Finding a crystal with a chosen work function among films with (001) faces that contain silver

In this example we had 14 films with (001) faces that contain silver and wanted to find one with a work function of 3.769 eV, within 0.030 eV. We calculated the work function with r2SCAN in the unnamed code, one candidate at a time. Earlier calculations had given us the mean nearest-neighbour distance for each candidate. The table below lists them.

| candidate | crystal structure | film | mean nearest-neighbour distance (Å) |
|---|---|---|---|
| Al5Ag(001) | P2/m | 6.9 Å | 2.8329 |
| Zr2Ag(001) | – | 12 Å, Zr at the surface | 3.0013 |
| ZrHfAg(001) | – | 12 Å, Hf at the surface | 2.9760 |
| Fe2Ag3(001) | – | 10 Å, Fe at the surface | 2.7769 |
| Al3Cu2Ag(001) | – | 13 Å, Ag at the surface | 2.5543 |
| Ag(001) | fcc | 8.2 Å | 2.8727 |
| CuAg2(001) | – | 12 Å, Cu at the surface | 2.7091 |
| CuAgSn(001) | – | 13 Å, Sn at the surface | 2.7093 |
| Cu2AgSn(001) | Cmcm | 11.0 Å | 2.6850 |
| Al3Ag(001) | P2/c | 12.1 Å | 2.8014 |
| InCu2Ag2Sn(001) | – | 13 Å, In at the surface | 2.7050 |
| Cu2Ag2SnSb(001) | – | 13 Å, Sb at the surface | 2.7085 |
| ZrAg(001) | P4/nmm | 13.1 Å | 2.8911 |
| AlAg8(001) | I4/mmm | 4.1 Å | 2.7744 |

We used a trend seen in earlier results for films with (001) faces that contain silver: those with a larger mean nearest-neighbour distance mostly had a smaller work function. This guided which candidate we picked. The search started with AlAg8(001). The calculation gave 4.310 eV. The last value was too high, so we looked for a larger mean nearest-neighbour distance. With 3.0013 Å, Zr2Ag(001) fit, and it gave 3.756 eV. This crystal met the target of 3.769 eV within the tolerance, so we stopped.